Using SevenNet with SevenNet-l3i5+D3(BJ), we search for the biaxial strain in the (10-10) plane at which the volume per atom of Ta2Zn4O9 (P-3c1) equals 11.39 Å³, allowing 0.02 Å³. Runs can be performed at 0, +1, +2 and +3 %, but not at any intermediate setting.

A first run at 0 % gives 11.16 Å³.

Because stretching a crystal usually gives it more volume, a value that is too low points toward +1 %. That run gives 11.27 Å³.

A straight line through the last two runs reaches the target at about +2.1 %. The nearest available setting, +2 %, gives 11.39 Å³.

The result falls within the tolerance, and no further runs are needed.